The question is which biaxial strain in the (0001) plane brings the strain normal to the plane of In2O3 (R-3c) to 2.3 %, within 0.2 %. Each run uses PET-OMat-S+D3(BJ) in UPET. Available settings for runs: -2, -1, +1 and +2 %, and none in between.

The first run, at -1 %, gives 1.1 %.
So far the result is too low, and a crystal that is stretched in a plane usually gets thinner across it. The search therefore moves to -2 %: 2.2 %.
The result lies within tolerance, and the search is complete after two runs.